Using VASP with PBEsol, the search determines the biaxial strain in the (010) plane at which the volume per atom of Ge2SiN4 (P2_1/m) equals 12.26 Å³, within a tolerance of 0.03 Å³. Runs are possible only at the following settings: 0, +1, +2 and +3 %.

The search begins at 0 %, where the calculation gives 11.70 Å³. The value obtained so far is too low. Because stretching a crystal usually gives it more volume, the search moves to +1 %, which gives 11.89 Å³. From the last two points, a linear estimate places the target at roughly +2.9 %. The run at +3 %, the closest setting on offer, returns 12.27 Å³. Since the result falls inside the tolerance, the search is complete after three runs.